For TaN (WC type), the thickness of a film with (11-20) faces required for a density of states near the Fermi level of 1.02 states/eV per atom within 0.03 states/eV per atom is located by successive PBE runs in GPAW 26.7.0. Crystal structures were relaxed beforehand with PBEsol. Calculations are available only at the following settings: 4.4, 5.9, 7.3 and 8.8 Å.

The first run, at 8.8 Å, gives 0.50 states/eV per atom.

An extreme setting was tried first. Its result was too low, which leaves only the settings on one side of it. Of these, 7.3 Å is run next and gives 0.53 states/eV per atom.

The change was in the right direction but insufficient. Continuing to 5.9 Å gives 0.57 states/eV per atom.

Proceeding in the same direction to 4.4 Å gives 1.01 states/eV per atom.

This agrees with the target within the tolerance. The search ends after four runs.